## Reaching a target lattice parameter a for BN (P-6m2) by adjusting the share of N replaced by C

Our task concerns BN (P-6m2). We look for the share of N replaced by C at which its lattice parameter a is 2.516 Å, within 0.001 Å. The calculations use rVV10 and run in the unnamed plane-wave code. Only the following settings can be chosen for a run: 0, 3.12, 5.56 and 12.5 %.

At 12.5 %, the first calculation yields 2.541 Å.
The first run sat at one end of the range of settings, and its result came out too high. That leaves settings on one side only. The next run, at 5.56 %, gives 2.527 Å.
Draw a straight line through the last two runs. It reaches the target at about 0.1 %. The nearest available setting is 0 %, which gives 2.516 Å.
This is within the tolerance. So the search stops here.